# Adjustment of share of F replaced by H toward a set bulk modulus for KF (rock salt)

At which share of F replaced by H does the bulk modulus of KF (rock salt) come to 29.3 GPa, within 0.9 GPa? This was answered with PBEsol calculations in Quantum ESPRESSO 7.5. Runs were possible only at 0, 25, 50, 75 and 100 %.

Run 1 was made at 50 % and gave 23.6 GPa. The value was below the target. With a single run the direction was unknown, so a second run followed at 75 %, giving 19.1 GPa. A straight line through the last two runs reached the target at about 18 %. The nearest available setting, 25 %, gave 28.9 GPa. This was within the tolerance, and the search for 29.3 GPa ended after three runs.